Out of 9 crystals of space group Imm2, one with a minimum direct gap of 3.408 eV is wanted, within 0.100 eV. The minimum direct gap of each candidate is calculated separately, with PBE in VASP. The following table gives the mean nearest-neighbour distance of the candidates, based on earlier calculations.

```
candidate   mean nearest-neighbour distance (Å)
ZrTi2SnO8                                1.9841
HfAl2PbO6                                1.9801
MgZn6O7                                  1.9977
LaLuAl2O6                                1.9894
ZnCd2SeS2                                2.4983
NaLaTi2O6                                2.0333
Al6InAs6P                                2.4795
BaCaTi2O6                                2.0159
Sc4AlIn2N7                               2.2124
```

Among crystals of space group Imm2, a larger mean nearest-neighbour distance has mostly gone together with a smaller minimum direct gap in earlier results, and the search uses this to choose the next candidate.

We start with ZrTi2SnO8, which gives 1.790 eV. Since the value is too low, the next choice is HfAl2PbO6, with a smaller mean nearest-neighbour distance of 1.9801 Å. The result is 3.393 eV. With this result, the search for a crystal near 3.408 eV is complete.